The target is a volume per atom of 14.268 Å³ for TiNbAlC (P-3m1), with a tolerance of 0.010 Å³. The strain along [1-100] under uniaxial stress is varied, and each setting is calculated with PBEsol in SIESTA 5.4.2. Only the values -1.2, 0, +1.2 and +2.4 % can be sampled in the calculations.

The search begins at +1.2 %, which gives 14.176 Å³. The last value was too low. It is known that stretching a crystal usually gives it more volume. This points to +2.4 % as the next setting. The run gave 14.272 Å³. The value is within the tolerance. No further runs are needed. The search took two runs.